Dependence of the volume per atom of ZrZn2AuPd4 (R-3m) on the pressure

The aim is to find the pressure at which the volume per atom of ZrZn2AuPd4 (R-3m) reaches 15.39 Å³, within 0.04 Å³. Calculations with r2SCAN in the unnamed code are used to answer this. Calculations are available only at the settings 0, 2.5, 5 and 10 GPa.

The search begins at 10 GPa, where the result is 14.90 Å³. It is established that pressure lowers the volume per atom. Since the value so far is too low, the search moved to 5 GPa, where the calculation gave 15.30 Å³. The value moved toward the target without reaching it. Continuing in the same direction, a run at 0 GPa gives 15.77 Å³. The target is bracketed by the runs at 0 GPa and 5 GPa. A calculation at 2.5 GPa, in between, gives 15.52 Å³. No available setting meets the tolerance. The settings 2.5 GPa and 5 GPa are neighbours, and the target of 15.39 Å³ lies between their results, but neither result is close enough. The closer of the two is 5 GPa, with 15.30 Å³. A straight line between the two results reaches the target at about 4.0 GPa.